For 11 crystals of three elements, the Debye temperature is calculated successively with SevenNet-l3i5 in SevenNet 0.13.0 until one is found with a value of 462 K, within 10 K. Previous calculations have established the mean nearest-neighbour distance of each candidate, and these values are summarized in the table.

```
candidate  structure  mean nearest-neighbour distance (Å)
W3SnC          Pm-3m                                2.298
HfTaSi          Ima2                                2.662
Ta2NbC3           P3                                2.163
TiNbC           P3m1                                2.149
TiMoN           Imma                                2.079
HfNbO4         I-4m2                                2.065
CoNi6Pt       P4/mmm                                2.489
CrMoN2            Cm                                2.061
ZrZnP          P-62m                                2.611
Co3Ni3Cu2       P4mm                                2.474
V6AlAs          Pm-3                                2.459
```

The choice of candidates rests on earlier findings for crystals of three elements, according to which their mean nearest-neighbour distances and Debye temperatures mostly vary in opposite directions.

The first calculation concerns TiMoN and yields a Debye temperature of 510 K. This result is too high, so a crystal with a larger mean nearest-neighbour distance is taken next: Ta2NbC3, whose mean nearest-neighbour distance is 2.163 Å. It gives 383 K. A straight line through the last two results places the target at a mean nearest-neighbour distance of about 2.111 Å. Among the remaining candidates, TiNbC comes nearest, with 2.149 Å, and gives 465 K. This crystal thus satisfies the condition of the search, which ends here.